The aim is to find which of 9 crystals of space group P-43m has a minimum direct gap of 0.5 eV, within 0.1 eV. The minimum direct gap is calculated with r2SCAN in the unnamed code, one candidate at a time. The volume per atom of each candidate is known from earlier calculations:

```
candidate	volume per atom (Å³)
Na3VTe4	53.56
Ga4Sb3P	26.49
ZrSn3C4	16.26
AlB3P4	13.85
AlGa3P4	20.34
Y4Sb2Se3	36.42
Be4Se3O	14.12
AlIn3N4	14.12
Be4S3O	12.24
```

In crystals of space group P-43m, earlier results link a larger volume per atom mostly to a smaller minimum direct gap. This trend guides which candidate comes next.

The search begins with Be4Se3O, at 2.2 eV. The value is above the target. A candidate with a larger volume per atom, Y4Sb2Se3 at 36.42 Å³, gives 0.2 eV. The result is too low. Next is Ga4Sb3P, whose volume per atom is smaller (26.49 Å³), giving 0.5 eV. With the target of 0.5 eV met within tolerance, this crystal ends the search. In total, three runs were made.